This search looks for the biaxial strain in the (0001) plane at which AlAu2PbO4 (P-6m2) has a mean nearest-neighbour distance of 2.0886 Å, within 0.0007 Å. Each run uses PET-OMat-S in UPET. Runs are available only at 0, +1, +2 and +3 %.

The search starts at 0 %. The result is 2.0788 Å.

The last result was too low. The next setting was chosen on the side indicated by a known effect. That effect is that stretching a crystal usually moves its atoms apart. With +2 %, the value is 2.0883 Å. This value lies close enough to the target of 2.0886 Å. The search is complete.